We look for the biaxial strain in the (001) plane at which AlRu (CsCl type) has a volume per atom of 13.531 Å³. A deviation of up to 0.020 Å³ is accepted. Each run is an optB88-vdW calculation with VASP 6.6.1. The list of possible settings is fixed: 0, +0.8, +1.6 and +2.4 %. Runs at other settings are not possible.

The first run, at +0.8 %, gives 13.634 Å³.

So far the result is too high. From physics, stretching a crystal usually gives it more volume. The next setting is chosen on the side this points to. 0 % gives 13.522 Å³.

The result falls within the tolerance. The search is done, with two runs in total.